At what pressure does the lattice parameter c of YSc2N3 (Immm) reach 9.7597 Å, within 0.0060 Å? We answer this with calculations using r2SCAN in VASP. Only the following settings are available for runs: 0, 2, 4, 6 and 8 GPa.

The run at 8 GPa comes first and gives 9.7348 Å. Our current result is too low. We know that pressure usually shortens the lattice parameters, and this tells us to move to 6 GPa. There the value is 9.7637 Å. This result is close enough to the target of 9.7597 Å, and we stop here after two runs. Interpolated between the runs, the value would equal 9.7597 Å at roughly 6.28 GPa.